The aim here is to find the pressure at which the lattice parameter a of Al2SbP (P-4m2) reaches 4.0896 Å, to within 0.0040 Å. This was done with calculations using PBEsol in VASP. Only a fixed set of settings was available for the calculations, namely 0, 1, 2 and 4 GPa, so the answer has to be one of these.

The search began with a run at 0 GPa, giving 4.1069 Å. It is known that pressure usually shortens the lattice parameters. As the result up to this point was too high, this pointed towards 1 GPa, which gave 4.0875 Å. This is close enough to 4.0896 Å to meet the tolerance, and so the search ended. If the runs are interpolated, a value of exactly 4.0896 Å would occur at roughly 0.89 GPa.